**Finding the biaxial strain in the (0001) plane that gives LaGdO3 (P3m1) a wanted in-plane stress**

Using PBE in VASP, we calculate the in-plane stress of LaGdO3 (P3m1) at several values of the biaxial strain in the (0001) plane until it reaches 4.562 GPa, within 0.500 GPa. Here the available settings are -2, -1, +1 and +2 %, and results exist for no others.

At −1 %, the first run gives a value of −2.521 GPa. As the value we have is too low, we use the fact that more stretching needs more tensile stress to decide where to go next. This points to +1 %, for which the calculation gives 2.307 GPa.

A straight line through the last two runs reaches the target at about +1.9 %. The nearest available setting is +2 %, which gives 4.444 GPa. That is close enough to the target, and the search is complete after three runs.

The following table gathers the runs from the steps above, kept in the sequence in which they were made.

| strain (%) | in-plane stress (GPa) |
|---|---|
| −1 | −2.521 |
| 1 | 2.307 |
| 2 | 4.444 |